**Strain along [001] under uniaxial stress needed for a given minimum direct gap of BaSnP2O8 (C2/m)**

For BaSnP2O8 (C2/m), the strain along [001] under uniaxial stress is adjusted until the minimum direct gap comes to 3.323 eV, within 0.006 eV. The minimum direct gap is calculated with PBE in CP2K. Runs are available only at 0, +0.8, +1.6 and +2.4 %.

The first setting is +1.6 %. It gives 3.334 eV. The value exceeds the target. With only one run the direction is unclear. At +0.8 %, the second run gives 3.367 eV.

The last change took the value further from the target. The next setting is +2.4 %. There the value is 3.304 eV. The search ends without a match. The target of 3.323 eV falls between the results for +1.6 % and +2.4 %. These are adjacent settings. Neither is within the tolerance. +1.6 % comes closest, at 3.334 eV. Interpolating linearly gives about +1.89 %.

Each run described above appears in the table below. The order is the order of computation.

```
strain (%)  minimum direct gap (eV)
1.6                           3.334
0.8                           3.367
2.4                           3.304
```